Finding a target volume per atom among crystals that contain lanthanum

There are 11 crystals that contain lanthanum to choose from, and the goal is a volume per atom of 33.028 Å³ within 0.700 Å³. Candidates are calculated in turn with PBEsol in CP2K 2026.2.

Every candidate has a known mean atomic mass, shown in the following table.

| candidate | structure | mean atomic mass (u) |
|---|---|---|
| La2S3 | P-3m1 | 75 |
| LaCuTe2 | R-3m | 114 |
| LaLuGa2O6 | P4/mmm | 55 |
| NaLaO2 | R-3m | 48 |
| LaInPd2 | P6_3/mmc | 117 |
| LaAl2 | cubic Laves | 64 |
| La2ScAlO6 | R-3 | 45 |
| LaYO3 | R-3c | 55 |
| NaLaSn2O6 | I-42m | 50 |
| LaNi2 | cubic Laves | 85 |
| LaTe | rock salt | 133 |

In earlier results for crystals that contain lanthanum, the mean atomic mass and the volume per atom mostly rise together. A higher mean atomic mass therefore points to a larger volume per atom, and that guides the choice.

For NaLaO2, the first candidate, the result is 16.157 Å³. That is too low, so the next pick has a higher mean atomic mass: LaInPd2, with 117 u. It gives 21.625 Å³. The last result lies below the target. Going to a higher mean atomic mass, the choice is LaTe with 133 u, giving 33.328 Å³. That is within the tolerance, so this crystal is the one being looked for.